At which biaxial strain in the (010) plane does the band gap of SnO2 (Pbcn) come to 1.62 eV, to within 0.03 eV? Calculations with RPBE in GPAW 26.7.0 are used to find out. The calculations were performed on structures previously relaxed with PBEsol. Permitted settings for the runs: -2, -1, 0, +1 and +2 %.

The search starts at +2 %, with a result of 1.10 eV.

Because the first run was made at an end setting and gave a value below the target, the search can continue on one side only. The next run uses +1 % and gives 1.27 eV.

The linear estimate is −1.1 %. The next run is therefore at −1 %, and it gives 1.54 eV.

A linear estimate from the last two points puts the target near −1.6 %. The run at −2 %, the closest available setting, gives 1.63 eV.

The result is within the tolerance, so no further runs are needed. Total: four runs.